We want to find the share of V replaced by Cr at which V3Si (Pm-3n) has a lattice parameter a of 4.52 Å, within 0.01 Å. The runs are done with r2SCAN, using GPAW. The calculations are limited to a fixed set of settings, namely 0, 16.7, 50, 83.3 and 100 %, and no values in between are available.

Starting at 50 %, we find 4.58 Å. The result lies above the target, and one run alone does not tell us the direction. At 83.3 % we get 4.52 Å. The result is close enough to the target of 4.52 Å, and no further runs are needed.